### Finding the right change in volume per atom among point defects in crystals that contain phosphorus

Which of 14 point defects in crystals that contain phosphorus has a change in volume per atom of -0.57 %, to within 0.10 %? To find out, the change in volume per atom is calculated for one candidate at a time with PET-OMAD-S+D3(BJ) in UPET.

The distance to the site's neighbours of every candidate is known from earlier calculations and is listed here.

```
candidate,crystal structure,defect,mean distance to neighbours (Å)
In5As4P,R3m,"Ga-doped, cell of 30 atoms",2.4522
Ga3In2As4P,I-4m2,12.5% Se,2.6026
GaAlP2,P3m1,12.5% Se,2.4851
In2AsP,Pm,"Si-doped, cell of 24 atoms",2.3359
GaIn2AsP2,P3m1,25% Te,2.7333
GaB3P2N2,Cm,"S-doped, cell of 32 atoms",1.8900
ZnSnP2,I-42d,"Ag-doped, cell of 32 atoms",2.3931
GaP,wurtzite,"Si-doped, −0.75% biaxial strain in the (0001) plane, cell of 36 atoms",2.2690
Al3Ga2InAs3P3,Cm,"Sn-doped, cell of 36 atoms",2.5800
AlP,zinc blende,"Ga-doped, cell of 32 atoms",2.3412
Al4As2PN,Cm,"Sb-doped, cell of 32 atoms",2.5650
TaNb2P3,C2,8.33% Mo,2.4640
Mg3AsP,Pmm2,"Sb-doped, cell of 30 atoms",2.7543
AlGaPN,P3m1,"Sn-doped, +2% biaxial strain in the (0001) plane, cell of 36 atoms",2.1318
```

Previous results for point defects in crystals that contain phosphorus suggest a useful rule: where the distance to the site's neighbours is larger, the change in volume per atom is mostly larger too. The search makes use of this.

We start with Ga3In2As4P with 12.5% Se, which gives 0.80 %. Too high, so we turn to a smaller distance to the site's neighbours, choosing Ga-doped In5As4P (2.4522 Å), which gives -1.41 %. A straight line through the last two points suggests a distance to the site's neighbours near 2.5094 Å. Of those left, GaAlP2 with 12.5% Se (2.4851 Å) comes closest, and yields 1.50 %. The last result is too high. Going to a smaller distance to the site's neighbours means TaNb2P3 with 8.33% Mo, with 2.4640 Å, and its result is -0.54 %. With that result, the search has found its crystal, after four runs.